At which pressure does Zr2HfO6 (P-3m1) have a minimum direct gap of 3.780 eV? Tolerance 0.005 eV. Runs use optB86b-vdW in VASP. Structures were relaxed beforehand with a different method, PBE. We can compute at 0, 2, 4 and 8 GPa and at no other settings.

Started at 0 GPa. Result: 3.671 eV.
The first run used the setting at one end of the range. Its value was too low. Only settings on one side are left, so 4 GPa is next. It gives 3.726 eV.
A line through the last two points hits the target near 7.9 GPa. Closest option is 8 GPa. Got 3.777 eV.
Close enough to 3.780 eV. Search done after three runs.